The question addressed here is at which pressure the volume per atom of NaMoS3 (cubic perovskite) equals 19.809 Å³ to within 0.050 Å³. Calculations with LDA in GPAW are used to answer it. The available runs are restricted to the settings 0, 1.5, 3 and 6 GPa.

A first calculation at 0 GPa gives 20.096 Å³.

The last value was too high. Because pressure lowers the volume per atom, the search continued at 1.5 GPa, where the value is 19.797 Å³. This lies within the tolerance, and the search is complete after two runs.